This section describes a search for the biaxial strain in the (0001) plane that brings the volume per atom of Ta2VN3 (P-6) to 10.67 Å³, within a tolerance of 0.02 Å³. All runs used PBE in Quantum ESPRESSO. Runs could be performed only at -2.25, -1.5, -0.75 and 0 %.

A first run at 0 % gives 10.81 Å³.

Our value is too high. We know that stretching a crystal usually gives it more volume, so the next setting to try is -0.75 %, and it yields 10.68 Å³.

That result lies within the tolerance, so the search stops after two runs.